We determine the strain along [1-100] under uniaxial stress at which Y2GaInO6 (P-6m2) has a transverse strain of -0.539 %. The tolerance is 0.070 %. Calculations use PBEsol as implemented in VASP 6.6.1. Calculations are available only at -2, -1, +1 and +2 %.

At -1 %, the first calculation yields 0.354 %. The result to date is too high. The next step follows from the fact that a crystal that is stretched in one direction usually shrinks across it. Setting +1 % gives -0.350 %.

The last two runs define a straight line. This line meets the target at about +1.5 %. We use +2 %, the nearest available setting, and obtain -0.692 %. No available setting meets the target. The neighbouring settings +1 % and +2 % bracket -0.539 %, but both miss the tolerance. +2 % comes closest and gives -0.692 %. A straight line between the two results crosses the target near +1.6 %.